## Target volume per atom for Ga2In6Te7S (Amm2) and the pressure that yields it

Search for Ga2In6Te7S (Amm2): at what pressure is the volume per atom equal to 29.203 Å³, within 0.200 Å³? Each run is a PET-OMat-S calculation in UPET. Runs are available only at 0, 1, 2 and 3 GPa.

Run 1 at 1 GPa gives 30.306 Å³. The value so far is too high. Since pressure lowers the volume per atom, the next setting is 3 GPa. It gives 28.268 Å³. A straight line through the last two runs reaches the target at about 2.1 GPa. The nearest setting available is 2 GPa. It gives 29.178 Å³. This is within the tolerance. The search ends.